Screening films with (11-20) faces by ionisation energy

Which of 13 films with (11-20) faces has an ionisation energy of 5.23 eV, within 0.07 eV? To answer this, PBE calculations in GPAW were run for one candidate at a time. For reference, the candidates' band gaps from earlier calculations were as follows.

```
candidate,crystal structure,film,band gap (eV)
CaGaGeH(11-20),P3m1,8.3 Å,0.6
Al2CS(11-20),R3m,10.4 Å,0.9
AlInBAs3(11-20),P3m1,3.9 Å,1.5
CaCuP(11-20),P6_3/mmc,8.1 Å,0.7
In2TeC(11-20),R3m,4.0 Å,1.0
HfSiC2(11-20),R3m,6.6 Å,0.8
MgZnCdO3(11-20),P3m1,6.7 Å,1.3
Ge2SnTeSe2(11-20),P3m1,4.2 Å,1.0
PtTeSe(11-20),P-3m1,3.9 Å,0.3
Al4Bi2SbP(11-20),P3m1,4.3 Å,1.6
CaZrBi2(11-20),R-3m,4.3 Å,0.6
Al2CO(11-20),P-6m2,10.4 Å,2.3
ScAgS2(11-20),R3m,5.6 Å,1.6
```

The search drew on earlier results for films with (11-20) faces, in which a larger band gap mostly coincided with a higher ionisation energy.

The search began with CaCuP(11-20), which gave 3.68 eV. Since the value fell short of the target, Al2CO(11-20) was chosen for its larger band gap of 2.3 eV. Its result was 5.25 eV. This crystal met the target, so the search stopped here.